**Searching crystals of space group P4/mmm that contain selenium for a target density**

Target: a density of 7.4 g/cm³, within 0.1 g/cm³. Candidates: 8 crystals of space group P4/mmm that contain selenium. Method: PBE in GPAW 26.7.0, one crystal per run.

Each candidate's mean atomic mass is known beforehand and appears in the table below.

| candidate | mean atomic mass (u) |
|---|---|
| TeSeO2 | 60 |
| Zr2SeN | 69 |
| CdPbSeS | 108 |
| SnPb3Se4 | 132 |
| CdPbSe2 | 119 |
| AlPbAsSe | 97 |
| TlBiSeO | 127 |
| InAgSe | 101 |

For crystals of space group P4/mmm that contain selenium, previous results indicate that the density mostly rises with the mean atomic mass: a higher mean atomic mass tends to mean a higher density. The choice of candidate follows this trend.

Run 1: Zr2SeN, giving 6.9 g/cm³. To bring the value up toward the target, we try a higher mean atomic mass. AlPbAsSe, at 97 u, gives 6.6 g/cm³. With AlPbAsSe, the value moved further from the target, which the rule of thumb did not predict. Mean atomic mass alone is not enough, so we keep searching. To bring the value up toward the target, we try a higher mean atomic mass. CdPbSe2, at 119 u, gives 7.4 g/cm³. This crystal falls within the tolerance of the target, so the search ends with it.